# Locating the biaxial strain in the (0001) plane at which W4SeS7 (P3m1) attains a target band gap

The question addressed is which biaxial strain in the (0001) plane brings the band gap of W4SeS7 (P3m1) to 0.713 eV, within 0.005 eV. Answers are obtained from optB88-vdW calculations carried out in SIESTA. Structural relaxation was carried out beforehand with a different method, PBE+D3(BJ). Calculations are available only at the following settings: -1, -0.5, 0, +0.5 and +1 %.

The initial setting is 0 %. This gives 0.782 eV. The result lies above the target. To establish which way to proceed, the calculation is repeated at −0.5 %, with the result 0.794 eV. Since the last change led away from the target, +0.5 %, on the other side, is tried next and gives 0.777 eV. Although the change was in the right direction, the target was not reached. Continuing to +1 % yields 0.713 eV. This agrees with the target of 0.713 eV within the tolerance, and the search ends after four runs.